Finding the strain along [001] under uniaxial stress that gives Al2CoAg (P4/mmm) a chosen maximum zone-centre phonon frequency without LO shift

At which strain along [001] under uniaxial stress does the maximum zone-centre phonon frequency without LO shift of Al2CoAg (P4/mmm) reach 350 cm⁻¹, within 1 cm⁻¹? Calculations with PBEsol in the unnamed code answer this. Calculations are available only at -1, 0, +1 and +2 %.

The search starts at 0 %. This gives 354 cm⁻¹. The value is too high. With only one run, the direction is unclear. A run at +2 % gives 345 cm⁻¹. A straight line through the last two runs reaches the target at about +0.9 %. The nearest available setting is +1 %. It gives 350 cm⁻¹. The result lies within the tolerance. No further runs were needed.